Which of 12 crystals that contain iron has a mean nearest-neighbour distance of 2.30 Å, within 0.02 Å? We calculate the mean nearest-neighbour distance one candidate at a time with PBE in VASP 6.6.1.

For all candidates, the mean atomic mass is known in advance:

```
candidate	structure	mean atomic mass (u)
Ti2FeSnC	P4/mmm	56
Fe2Co3Ni3	Pmmm	58
Fe3Co2Pd	P-3m1	65
Fe3CoB4	Imm2	34
FePtSi4	R-3m	61
FeCuP	P-62m	50
MnFe2	CdI2 type	56
TiFe3B4	Pm	32
MnFe2Co2Ni	P4/mmm	57
Fe5Pt2Ru	Cmmm	96
FeCo2Pt2	I4/mmm	113
Fe3CoB4	Pm	34
```

Earlier results show a trend for crystals that contain iron. A higher mean atomic mass usually comes with a larger mean nearest-neighbour distance. We choose candidates with this in mind.

We calculate Fe5Pt2Ru first and get 2.63 Å. Too high. Next is FePtSi4, whose mean atomic mass is lower, at 61 u. The result is 2.33 Å. A line through the last two points suggests a mean atomic mass of roughly 57 u. Among those left, MnFe2Co2Ni is closest at 57 u and gives 2.46 Å. The result for MnFe2Co2Ni moved away from the target, against the rule of thumb. So the mean atomic mass is not all that counts. We continue. Since the result is too high, the next candidate has a lower mean atomic mass: Fe3CoB4 (Pm), at 34 u, giving 1.96 Å. A straight line through the last two results puts the target at a mean atomic mass of about 50 u. Of the remaining crystals, FeCuP comes nearest (50 u). It gives 2.30 Å. This is the crystal we wanted. We stop here.